## A search of crystals of space group P4/mmm for a prescribed formation energy

The target is a formation energy of -2.1740 eV/atom, with a tolerance of 0.1000 eV/atom, and the candidates are 11 crystals of space group P4/mmm. Their formation energy is calculated individually with MACE-MPA-0 in MACE 0.3.16.

Values of the mean nearest-neighbour distance are available for every candidate from prior calculations. They are given in the table.

| candidate | mean nearest-neighbour distance (Å) |
|---|---|
| Al2NiRh | 2.536 |
| CaTi3O6 | 2.095 |
| K2TaSbO6 | 2.175 |
| Ca2HfTiO6 | 2.122 |
| InAgPt2 | 2.870 |
| CoNiPd2 | 2.644 |
| Fe2PdPt | 2.697 |
| Sr3Ti2RuO9 | 2.130 |
| Ce3TiO8 | 2.285 |
| CoNiSi2 | 2.400 |
| Fe6NiCu | 2.488 |

The selection relies on a trend found earlier for crystals of space group P4/mmm: a larger mean nearest-neighbour distance mostly accompanies a higher formation energy. The first calculation, for Fe6NiCu, yields a formation energy of 0.0795 eV/atom. This is too high, so a crystal with a smaller mean nearest-neighbour distance is taken next: CaTi3O6, with a mean nearest-neighbour distance of 2.095 Å. It gives -2.7986 eV/atom. Joining the two most recent results by a straight line indicates a mean nearest-neighbour distance of about 2.180 Å. Among those left, K2TaSbO6 (2.175 Å) lies nearest and gives -2.2381 eV/atom. With this result the search among the crystals is complete, after three runs.